The aim is to find the pressure at which Co3Ni4Pd8Pt (R3m) has a density of 12.373 g/cm³ (tolerance 0.040 g/cm³). Calculations were run with PBEsol in the unnamed code. The available settings are limited to 0, 4, 8 and 16 GPa.

A first calculation at 0 GPa returns 11.637 g/cm³. It is known that pressure raises the density. As the value at this point was too low, 4 GPa was chosen next and returned 11.846 g/cm³. The last two runs, joined by a straight line, point to about 14.1 GPa. Taking the nearest available setting, 16 GPa, gives 12.396 g/cm³. The result falls within the tolerance, which completes the search.